How the pressure controls the density of states near the Fermi level of Lu2TlAg (Heusler)

The question here is at which pressure the density of states near the Fermi level of Lu2TlAg (Heusler) reaches 0.686 states/eV per atom, within 0.005 states/eV per atom, and we answer it with PBEsol calculations in GPAW 26.7.0. What we have to work with is a fixed set of settings, namely 0, 1.5, 3, 4.5 and 6 GPa.

Beginning at 4.5 GPa, the result is 0.734 states/eV per atom. That is too high, and from a single run we can't tell which way to move, so the second run goes at 3 GPa. It gives 0.711 states/eV per atom. The linear estimate from the last two runs is about 1.4 GPa. We take 1.5 GPa, as close as we can get, which gives 0.687 states/eV per atom. That result is within the tolerance, and the search ends.